Among 13 crystals of space group Cm, one with a band gap of 1.787 eV, within 0.100 eV, is sought. The band gap is calculated for one candidate at a time at the HSE06@PBE level with GPAW. All calculations were carried out on structures previously relaxed with PBE+D3(BJ).

The table below lists the previously known mean atomic mass of each candidate.

```
candidate	mean atomic mass (u)
As3PH16F4	14.49
W4SeS7	86.56
MgPbBr2Cl2	77.04
WMo2Se3S3	78.76
Mo4Se5S3	72.90
Ga8Se5S3	65.55
WMo3Se3S5	72.41
Ga2SbBr	85.28
Hf5Se7S3	102.76
Mo3Se5S	79.42
W3MoTe4Se4	122.81
BiPN2Cl4	51.22
W3MoSe4S4	90.97
```

The choice of candidates is guided by earlier results for crystals of space group Cm, in which those with a higher mean atomic mass mostly show a smaller band gap.

Hf5Se7S3 is calculated first and gives 1.224 eV. Since this result is too low, a crystal with a lower mean atomic mass is selected next: W3MoSe4S4, with 90.97 u, which gives 1.223 eV. Against the rule of thumb, W3MoSe4S4 gives a value further from the target. The mean atomic mass is therefore not the only relevant factor, and further candidates are examined. As the result is too low, Mo3Se5S is calculated next, its mean atomic mass of 79.42 u being lower. It yields 1.163 eV. This result for Mo3Se5S runs counter to the rule of thumb, so the mean atomic mass cannot be the sole determining factor. The search continues with the remaining candidates. As the result is too low, WMo3Se3S5 is calculated next, its mean atomic mass of 72.41 u being lower. It yields 1.205 eV. A lower mean atomic mass is sought next because the value is too low, and Ga8Se5S3, with a mean atomic mass of 65.55 u, gives 1.795 eV. This crystal is therefore the one sought, and the search was ended after five runs.